Calculations with PBEsol in SIESTA 5.4.2 are used to identify which of 9 crystals of space group I422 has a density of states near the Fermi level of 0.41 states/eV per atom, to within 0.03 states/eV per atom. They are done one candidate at a time. The table below lists the volume per atom of every candidate, taken from earlier calculations.

```
candidate  volume per atom (Å³)
Zr4CoHg                  19.614
Zr4CoAg                  19.082
CoAuPb4                  23.349
MnRuSn4                  19.456
HgPtPb4                  25.629
Zr4CoAu                  19.121
AgAuPb4                  25.401
NiAuPb4                  23.379
Zr4CoCu                  17.919
```

For crystals of space group I422, earlier results indicate that a larger volume per atom mostly goes with a lower density of states near the Fermi level, and the choice of candidates is guided by this.

The calculation for Zr4CoAu, the first candidate, yields 1.24 states/eV per atom. Too high. We move to a larger volume per atom and take HgPtPb4, whose volume per atom is 25.629 Å³. The result is 0.39 states/eV per atom. Since this is within the tolerance, this crystal is the one that was looked for.